Finding the pressure that gives Cd4SiSnO8 (P2/m) the wanted lattice parameter b

For Cd4SiSnO8 (P2/m), we search for the pressure that gives a lattice parameter b of 3.1014 Å, within 0.0020 Å. Each run uses optB88-vdW in SIESTA 5.4.2. We can run the calculations only at 0, 1.5, 3, 4.5 and 6 GPa.

Starting at 0 GPa, we obtain 3.1303 Å. So far the result is too high. We know that pressure usually shortens the lattice parameters, so the next run uses 3 GPa and gives 3.1096 Å. Fitting a straight line to the last two runs puts the target near 4.2 GPa. We take 4.5 GPa, the closest setting, which yields 3.1004 Å. With this result inside the tolerance, the search is complete.